A target band gap among crystals that contain selenium

I wanted to find which of 11 crystals that contain selenium has a band gap of 1.470 eV, within 0.050 eV, calculating the band gap for one candidate at a time with PBEsol+D3 in GPAW. I took the structures from an earlier relaxation at the r2SCAN level.

Known mean atomic mass of the candidates:

```
candidate,mean atomic mass (u)
Cd3TeSe2 (Cmc2_1),103.80
K6ZnSe4 (P6_3mc),55.99
ZnCdSeS (P3m1),72.21
Cd5SeS4 (Imm2),76.93
Cd3Se2S (Cmc2_1),87.87
GaAgSeS (I2_12_12_1),72.16
ZnHgTeSe (R3m),118.14
AlAgSeS (I2_12_12_1),61.47
Cd4Te3Se (P-43m),113.93
Zn2SeS (P-4m2),60.45
Zn4TeSeS2 (P3m1),66.53
```

Earlier results for crystals that contain selenium show that those with a higher mean atomic mass mostly have a smaller band gap. I use this to guide the choice. I started with Cd3TeSe2 and obtained 0.185 eV. To bring the value up, I picked Zn2SeS, with a lower mean atomic mass (60.45 u), and got 1.488 eV. This crystal is the one I was looking for.